Selection of a crystal with a target minimum direct gap from crystals of space group Amm2

Calculations with GLLB-SC in GPAW are used to identify which of 12 crystals of space group Amm2 has a minimum direct gap of 3.28 eV, within 0.10 eV. The candidates are treated one at a time. All values refer to crystal structures that had been relaxed with rev-vdW-DF2 in an earlier step.

For all candidates, the mean atomic mass is available beforehand. The values are as follows.

| candidate | mean atomic mass (u) |
|---|---|
| AlBN2 | 16.5 |
| HgPI2N | 99.9 |
| MoSiBr4N2 | 59.0 |
| ScB2N3 | 18.1 |
| ScB7N8 | 14.5 |
| InB7N8 | 18.9 |
| InB2N3 | 29.7 |
| In2BrCl | 86.2 |
| Tl2ICl | 142.8 |
| Sn2SeS | 87.1 |
| Pb2AsI | 154.1 |
| MoSiN2Cl4 | 36.7 |

For crystals of space group Amm2, earlier results indicate that the minimum direct gap is mostly smaller where the mean atomic mass is higher. The choice of the next candidate follows this.

A first calculation for AlBN2 yields 5.45 eV.

With the value too high, HgPI2N is chosen next for its higher mean atomic mass of 99.9 u. Its result is 1.98 eV.

A straight line through the last two results puts the target at a mean atomic mass of about 68.7 u. Of the remaining candidates, MoSiBr4N2 comes nearest (59.0 u), and it gives 3.03 eV.

A straight line through the last two results puts the target at a mean atomic mass of about 49.3 u. MoSiN2Cl4 comes nearest among those left, at 36.7 u. It gives 3.24 eV.

The search is complete, since this crystal meets the target, 3.28 eV.